## Films that contain gallium screened for ionisation energy

This section searches 9 films that contain gallium for an ionisation energy of 5.584 eV, within 0.030 eV. Calculations are done individually with GPAW, using rSCAN. Geometry relaxation had been carried out with PBE and was not repeated here.

Values of band gap for each candidate, from earlier calculations, are listed below.

| candidate | crystal structure | film | band gap (eV) |
|---|---|---|---|
| GaSb(110) | – | 13 Å, Sb at the surface | 0.6 |
| Al2GaAs2P(100) | I-4m2 | 8.0 Å | 1.4 |
| GaCuSe2(110) | I-42d | 10.1 Å | 1.2 |
| CaGa2Sb2(11-20) | R-3m | 4.4 Å | 1.0 |
| AlGa2P3(100) | Cmc2_1 | 11.6 Å | 2.0 |
| CsGaS2(001) | C2/c | 11.0 Å | 3.0 |
| GaP(10-10) | wurtzite | 13.4 Å | 1.6 |
| Ga2AsN(11-20) | P3m1 | 7.3 Å | 0.8 |
| Ga3AsP2(11-20) | P3m1 | 7.9 Å | 1.5 |

In earlier results for films that contain gallium, band gap and ionisation energy mostly increase together. Candidates are chosen accordingly.

Starting with AlGa2P3(100), the result is 5.884 eV.

Above target. Next is Ga3AsP2(11-20), with a smaller band gap (1.5 eV). Result: 5.564 eV.

This is the required crystal. The search is complete after two runs.